## Tuning the minimum direct gap of AlIn3N4 (C2/m) through the strain along [010] under uniaxial stress

Our question concerns AlIn3N4 (C2/m): what strain along [010] under uniaxial stress brings its minimum direct gap to 0.632 eV, give or take 0.009 eV? To find out, we run PBE calculations in GPAW 26.7.0. The calculations in this exercise can only be run at the following settings: -1, 0, +1 and +2 %.

Our first run is at 0 %, and it comes out at 0.758 eV.

This is too high, and from a single run we cannot tell which way to go, so we make a second run at +2 %. It gives 0.634 eV. That is close enough to the target of 0.632 eV, and the search stops after two runs.